Biaxial strain in its plane needed for a given work function in NbSe2 (single layer)

Target for NbSe2 (single layer): work function of 5.517 eV, tolerance 0.006 eV. The setting varied is biaxial strain in its plane. Calculations use PBE in GPAW 26.7.0. We can compute at -1.5, -0.75, 0, +0.75 and +1.5 %, and at no setting in between.

First run at 0 % gives 5.542 eV.

Above target. One run does not show which way to go, so -0.75 % is tried next: 5.514 eV.

This is within tolerance of the target, so the search ends.

Interpolated setting for exactly 5.517 eV: about -0.670 %.